We sought which of 13 crystals of space group P6mm has a density of 5.9 g/cm³, within 0.1 g/cm³, calculating the density one candidate at a time with PBE in VASP.

The mean atomic mass of each candidate, which was already known, is listed in the following table.

```
candidate,mean atomic mass (u)
ZnBe4Te,38.2
Zr3NbTe2,103.6
Cd3TeSe2,103.8
Ba2C,95.6
Ti2PtTe2,109.2
Be4Se3,39.0
Si3Cl2,31.0
In2TeBr4,96.7
In2S,87.2
Si3Bi2Te2,108.2
MoH3,24.7
NdTl2P3,107.7
SbSe2,93.2
```

The choice among the candidates is guided by earlier results for crystals of space group P6mm, in which a higher mean atomic mass mostly came with a higher density.

1. We began with In2TeBr4, whose density comes out as 3.6 g/cm³.
2. Being too low, this led us to a candidate with a higher mean atomic mass, namely Si3Bi2Te2 (108.2 u), for which the calculation gives 5.9 g/cm³.

The search therefore ends with this crystal, which is the one that was sought.